The aim is to find, among 15 crystals that contain caesium, one with a maximum zone-centre phonon frequency without LO shift of 146 cm⁻¹ to within 20 cm⁻¹. Each candidate was calculated in turn with PBE in the unnamed code. The volume per atom of each candidate is already known from earlier calculations:

| candidate | volume per atom (Å³) |
|---|---|
| CsAu3PCl (P3m1) | 32.842 |
| CsK5S6 (Amm2) | 33.125 |
| CsLaZr2O6 (Amm2) | 14.973 |
| Cs2SiF6 (Fm-3m) | 20.875 |
| CsLuTi2O6 (Amm2) | 13.600 |
| Cs2NaMoF6 (Fm-3m) | 18.221 |
| Cs2ZrBr2F4 (P4/mmm) | 27.976 |
| Cs3Na2Br5 (I4/mmm) | 42.813 |
| Cs3YbF6 (Fm-3m) | 25.138 |
| CsTlIF2 (Imm2) | 33.529 |
| CsAgAuCl3 (Ama2) | 34.965 |
| Cs2SnCl6 (Fm-3m) | 34.604 |
| Cs2GaCuI6 (Fm-3m) | 38.792 |
| CsScMo2O8 (P-3m1) | 20.959 |
| CsS2O6 (R-3m) | 11.530 |

Among earlier results for crystals that contain caesium, those with a larger volume per atom mostly have a lower maximum zone-centre phonon frequency without LO shift, which guides the choice here.

The first candidate is CsAu3PCl, with a maximum zone-centre phonon frequency without LO shift of 362 cm⁻¹. That is too high, so next is a crystal with a larger volume per atom: Cs3Na2Br5, at 42.813 Å³. It gives 144 cm⁻¹. This is the crystal sought, so the search ends here.